The question is at which pressure the density of NiPtSi2 (Pmc2_1) reaches 9.7 g/cm³, within 0.1 g/cm³. I answered it with optB86b-vdW calculations in VASP 6.6.1. Runs are only possible at 0, 5, 10 and 15 GPa, so I'll stick to those.

My first run was at 0 GPa, which gives 9.4 g/cm³.

The result so far is too low, and pressure raises the density. That points to 10 GPa, and the run there gave 9.9 g/cm³.

Fitting a straight line to the last two points puts the target near 6.0 GPa, so I ran the closest available setting, 5 GPa, and got 9.7 g/cm³.

That is within the tolerance, so I stopped there.

To sum up, here is each run in the sequence I carried them out:

<table>
<tr><th>pressure (GPa)</th><th>density (g/cm³)</th></tr>
<tr><td>0</td><td>9.4</td></tr>
<tr><td>10</td><td>9.9</td></tr>
<tr><td>5</td><td>9.7</td></tr>
</table>